At what pressure does the density of WMoO6 (P4/mmm) come to 5.805 g/cm³, within 0.020 g/cm³? Calculations with SevenNet-l3i5 in SevenNet 0.13.0 answer this. The computed data cover only the settings 0, 5, 10 and 15 GPa.

At 0 GPa the result is 5.444 g/cm³.

The value so far is too low. Since pressure raises the density, the next run uses 10 GPa, which gives 5.690 g/cm³.

A linear estimate places the target at about 14.7 GPa. The run at the nearest setting, 15 GPa, yields 5.799 g/cm³.

This meets the target within the tolerance and concludes the search.